# Matching a wanted mean nearest-neighbour distance within a set of crystals that contain germanium

We search 12 crystals that contain germanium for a mean nearest-neighbour distance of 2.4582 Å, within 0.0400 Å, running PBEsol in VASP 6.6.1 for one candidate at a time.

The table below gives the known mean atomic mass of every candidate.

```
candidate             mean atomic mass (u)
ZrGeO4 (P-42_1m)                        38
Ge2Sn2TeSe3 (P4/mmm)                    93
Co2SiGe (Pmn2_1)                        55
ZrSi2GeO8 (Pm)                          29
CsGe (Cmcm)                            103
Ge2Pb (P-3m1)                          117
Ca2SiGeSn2O10 (C2)                      36
GePb3O8 (Immm)                          69
Si5Ge (P3m1)                            36
Ni4SiGe3 (Cm)                           60
GeSb2O6 (P-31m)                         46
NiPtGe2 (P2_1/m)                       100
```

We choose candidates with one rule in mind: in earlier results for crystals that contain germanium, those with a higher mean atomic mass mostly had a larger mean nearest-neighbour distance.

We start with GePb3O8. Its mean nearest-neighbour distance comes out as 2.0104 Å. The result is below the target, which points to a crystal with a higher mean atomic mass. For CsGe, with a mean atomic mass of 103 u, the value obtained is 3.0838 Å. From the last two results, a linear estimate places the target at a mean atomic mass of about 83 u. Among the candidates left, Ge2Sn2TeSe3 with 93 u is nearest. It gives 2.9224 Å. The search comes up empty this time. Every result so far, together with the rule we followed, points to a mean atomic mass between 69 u and 93 u for the wanted crystal. Yet no untried candidate has a value in that window. GePb3O8 came closest, with 2.0104 Å.